The biaxial strain in the (0001) plane at which NbWMo2S8 (P3m1) reaches a given volume per atom

The runs below search for the biaxial strain in the (0001) plane that gives NbWMo2S8 (P3m1) a volume per atom of 17.806 Å³, allowing 0.030 Å³ either way. They were done with GFN1-xTB in tblite. Calculations exist at 0, +0.75, +1.5 and +2.25 %. Settings in between were not run.

At 0 %, the first calculation gives 17.151 Å³.

The value so far is too low. Since stretching a crystal usually gives it more volume, the next run uses +1.5 %, which gives 17.593 Å³.

Drawing a straight line through the last two results puts the target near +2.22 %. The closest setting that can be used is +2.25 %, and it gives 17.816 Å³.

Since this falls within the tolerance, the search is complete.